The question here is which of 13 crystals of three elements has a shear modulus of 117.80 GPa, within 5.00 GPa, where the shear modulus is calculated with PET-MAD-S 1.6 in UPET 0.3.1 one candidate at a time.

Earlier calculations already give the mean nearest-neighbour distance of each candidate, as listed in the table below.

```
candidate  structure  mean nearest-neighbour distance (Å)
Nb4AsN3           C2                                 2.28
GaInSb2        F-43m                                 2.71
ZrHfN2        P4/mmm                                 2.28
NaAgCl2       P4/mmm                                 2.79
ZnCu2Hg         Pmmm                                 2.59
TaNbN         P4/nmm                                 2.23
Cd3Se2S         Immm                                 2.77
Hg4SeS3        P-43m                                 2.59
Si4GePb         P3m1                                 2.41
Al5As4P           Cm                                 2.43
Cs2IF         P4/mbm                                 3.16
TaSiC2           R3m                                 1.95
CsKSe3        Cmc2_1                                 2.82
```

Earlier results for crystals of three elements show that those with a larger mean nearest-neighbour distance mostly have a lower shear modulus, and this guides which candidate to try next.

1. For NaAgCl2, the first candidate, the calculation yields 13.08 GPa.
2. Below target. The next choice is TaNbN, with a smaller mean nearest-neighbour distance of 2.23 Å. Its result is 117.73 GPa.

This is the crystal we were looking for, so the search ends here, after two runs.